Among 15 crystals of space group Cm, I searched for one with a band gap within 0.09 eV of 0.86 eV, calculating the candidates one at a time with r2SCAN in GPAW. All calculations start from structures that I relaxed earlier with PBEsol.

The mean atomic mass of each candidate is already known and is listed below.

| candidate | mean atomic mass (u) |
|---|---|
| YSc3InN5 | 40.9 |
| Ga3In3As2P4 | 68.9 |
| MgCd3Se2S2 | 72.9 |
| Al2Ga4AsP5 | 46.9 |
| GaAl3N4 | 25.8 |
| Nb3W3C5 | 80.9 |
| AlGa3In2N6 | 45.8 |
| AlGaIn2As4 | 78.3 |
| CuAgSi4Sb6 | 84.5 |
| Si4Ge3Pb2C3 | 65.1 |
| Ga2PN | 46.1 |
| AlBAs2 | 46.9 |
| Si5Ge3 | 44.8 |
| Al4As3P | 45.5 |
| NaLiAlCoO4 | 22.5 |

I relied on a trend seen in earlier results for crystals of space group Cm: where the mean atomic mass is higher, the band gap mostly falls.

1. For the first candidate, Al2Ga4AsP5, the band gap is 1.78 eV.
2. Since the result is too high, the next candidate has a higher mean atomic mass. I chose Ga3In3As2P4 (68.9 u), which gives 0.80 eV.

This crystal meets the target of 0.86 eV, and I ended the search here.